To find the number of layers at which WMoS4 (C2/m) has a minimum direct gap of 1.586 eV, within 0.010 eV, a series of PBE calculations was run in CP2K 2026.2. The calculations start from structures that had previously been relaxed with PBE+D3(BJ). Runs can be performed at 1, 2, 3 and 4 layers, and at no settings in between.

We start at 2 layers, where the calculation yields 1.671 eV. As the result is too high and the direction of change is not yet known, we try 1 layer next and obtain 1.807 eV. Turning back past the earlier setting, the next run at 4 layers yields 1.554 eV, as the previous step moved away from the target. The runs at 2 layers and 4 layers lie on either side of the target, so 3 layers is calculated next. This gives 1.585 eV. This is within the tolerance of the target, so the search ends here.